A set formation energy sought among crystals that contain indium

Calculations with PBEsol in SIESTA were run on 13 crystals that contain indium, one at a time, to find one whose formation energy reached -0.549 eV/atom within 0.100 eV/atom.

The table below records the volume per atom of the candidates, taken from earlier calculations.

| candidate | structure | volume per atom (Å³) |
|---|---|---|
| ScInO3 | C2/m | 12.591 |
| Sr2VInO6 | P4/mmm | 12.820 |
| AlIn2AsP2 | P3m1 | 24.963 |
| Sc3In2N5 | Immm | 11.886 |
| AlInSe2 | Pmn2_1 | 24.065 |
| Sr3Zr3In2N2 | P-4m2 | 21.989 |
| InAgAu4 | R3 | 17.840 |
| LiInF2 | P4/mmm | 16.326 |
| In8CdPd | C222 | 24.779 |
| In3SbP2 | P3m1 | 28.663 |
| In7As3P4 | R3m | 27.054 |
| Al3InSe4 | Pm-3m | 21.733 |
| In8CdAu | C222 | 25.372 |

Guide for the choice: in earlier results for crystals that contain indium, those with a larger volume per atom mostly also had a higher formation energy.

Started with Sr3Zr3In2N2, which gave -0.739 eV/atom. Since the value was too low, the next candidate needed a larger volume per atom. AlInSe2, at 24.065 Å³, was run and gave -0.577 eV/atom. The value fell within the tolerance, so the search ended with this crystal.